13 crystals that contain barium are candidates. Target band gap: 2.181 eV, within 0.200 eV. Each is calculated in turn with rSCAN in Quantum ESPRESSO. The input structures are PBEsol relaxed structures.

Each candidate with its known mean atomic mass:

| candidate | mean atomic mass (u) |
|---|---|
| BaSrZr2O6 (P4/mmm) | 50.3 |
| BaTiO3 (P4mm) | 46.6 |
| Ba2CaWS6 (I4/m) | 69.1 |
| BaTiO3 (cubic perovskite) | 46.6 |
| BaPt5 (P6/mmm) | 185.5 |
| BaSi (Cmcm) | 82.7 |
| Rb2BaZnF6 (P4/mmm) | 48.8 |
| BaTiO3 (R3m) | 46.6 |
| BaO2 (I4/mmm) | 56.4 |
| BaZrO3 (I4/mcm) | 55.3 |
| Ba2ZrHfO6 (I4/m) | 64.0 |
| BaCaZr2O6 (P4/mmm) | 45.6 |
| BaO2 (fluorite) | 56.4 |

The choice is guided by earlier results for crystals that contain barium: where the mean atomic mass is higher, the band gap is mostly smaller. The first candidate, Ba2CaWS6, gives 0.373 eV. The value lies below the target, and a candidate with a lower mean atomic mass is taken: BaTiO3 (P4mm) (46.6 u), which gives 2.352 eV. This is the crystal sought, found after two runs.